For NbAu2 (P6/mmm), the pressure is sought at which the lattice parameter a equals 4.5944 Å to within 0.0040 Å. Each run uses optB86b-vdW in VASP 6.6.1. The available settings are limited to 0, 4, 8 and 12 GPa.

A first calculation at 0 GPa gives 4.6534 Å.

The value so far is too high. Since pressure usually shortens the lattice parameters, the next setting is 8 GPa, which gives 4.5945 Å.

This meets the target of 4.5944 Å within the tolerance, and no further runs are needed.